At which biaxial strain in its plane does the minimum direct gap of BiIO (single layer) come to 1.90 eV, within 0.01 eV? Runs with LDA in VASP were made to find out. The set of settings was fixed in advance at 0, +0.75, +1.5 and +2.25 %, so runs could be made at these values only.

At 0 %, the first run gave 1.99 eV. With the first run already at the end of the available settings and its result too high, only one side was left to search. The run at +1.5 % followed and gave 1.82 eV. From the last two runs, a linear estimate pointed to about +0.79 %. At +0.75 %, the nearest setting available, the result was 1.90 eV. That met the target of 1.90 eV within the tolerance, so the search stopped.